Selecting from single layers by ionisation energy

Target: an ionisation energy of 4.957 eV, tolerance 0.030 eV, among 9 single layers. The calculations use PBEsol in GPAW 26.7.0 with local orbitals and treat one candidate at a time. Structure relaxation precedes these calculations and uses r2SCAN.

Each candidate already has a calculated band gap. The values are these:

\begin{tabular}{lr}
\hline
candidate & band gap (eV) \\
\hline
Hf4Te5Se3 & 0.000 \\
GaBi2SbTe6 & 0.386 \\
Bi2Se3 & 1.104 \\
BiSb3Te3Se3 & 0.534 \\
Mo2SeS3 & 1.504 \\
Bi2S3 & 1.449 \\
Bi2Te3 & 1.039 \\
Zr2Se3S & 0.725 \\
W2SeS3 & 1.736 \\
\hline
\end{tabular}

Earlier results on single layers guide the selection. Where the band gap is larger, the ionisation energy is mostly higher as well. The search begins with Bi2Se3, whose ionisation energy is 5.463 eV. Since the value is too high, we choose GaBi2SbTe6, whose band gap is smaller at 0.386 eV. Its result is 4.963 eV. This is the crystal sought. The search takes two runs in all.